Control of the mean nearest-neighbour distance of SiGe (P6_3mc) by biaxial strain in the (10-10) plane

The target is a mean nearest-neighbour distance of 2.4068 Å ± 0.0006 Å for SiGe (P6_3mc). The required biaxial strain in the (10-10) plane is found from PBEsol runs in GPAW 26.7.0. Calculations are available only at -0.5, 0, +0.5 and +1 %.

We begin at 0 % and obtain 2.4017 Å.

The result so far is too low. Given that stretching a crystal usually moves its atoms apart, +1 % is run next and yields 2.4069 Å.

This meets the target of 2.4068 Å within tolerance, ending the search after two runs.